## Search among crystals of space group P-43m that contain carbon by longitudinal speed of sound

Using UPET and PET-OMAD-S, the longitudinal speed of sound of 10 crystals of space group P-43m that contain carbon is calculated one candidate at a time until a value of 6.5 km/s within 0.3 km/s is found. Earlier calculations give the volume per atom of every candidate, as listed in the following table.

| candidate | volume per atom (Å³) |
|---|---|
| SiGe3C4 | 11.5 |
| Si5C3 | 12.5 |
| GeSn4C3 | 18.7 |
| GeC7 | 7.1 |
| SnC7 | 8.0 |
| HfTi3C4 | 13.5 |
| HfNb3C4 | 14.2 |
| Ge5C3 | 14.3 |
| Si3C5 | 9.1 |
| SiC7 | 6.8 |

For crystals of space group P-43m that contain carbon, earlier results indicate that the longitudinal speed of sound is mostly lower where the volume per atom is larger. Candidates are chosen accordingly. The longitudinal speed of sound of Si5C3, taken first, comes out as 10.2 km/s. As the last value lies above the target, Ge5C3, with a larger volume per atom of 14.3 Å³, follows. It yields 6.6 km/s. The target of 6.5 km/s is met, so this is the crystal that was looked for.